Among 10 crystals that contain bismuth, a crystal is sought whose formation energy lies within 0.100 eV/atom of -0.940 eV/atom. The formation energy is obtained candidate by candidate from OFR2 calculations in VASP. The candidates and their mean nearest-neighbour distances, as known from earlier calculations, are summarised below.

```
candidate    structure  mean nearest-neighbour distance (Å)
LuAl2BiO6       P4/mmm                                2.002
In4Bi3Sb          I4mm                                3.030
MgSn2Bi2          R-3m                                3.038
BiTe          P6_3/mmc                                3.101
BiTe         rock salt                                3.199
Bi4TeSO4          Cmmm                                2.517
CsNa2Bi        Heusler                                3.514
Ba2TaBiO6         C2/m                                2.163
BiTe       zinc blende                                3.077
In4BiSb3          I4mm                                2.993
```

For crystals that contain bismuth, a larger mean nearest-neighbour distance has mostly been accompanied by a higher formation energy in earlier results. This relation is used to direct the search.

The search started from MgSn2Bi2, for which the calculated formation energy is -0.008 eV/atom. The last result is too high, so a crystal with a smaller mean nearest-neighbour distance was taken next: Bi4TeSO4, with a mean nearest-neighbour distance of 2.517 Å. It gave -0.983 eV/atom. The result matches the target of -0.940 eV/atom, so this is the crystal that was looked for.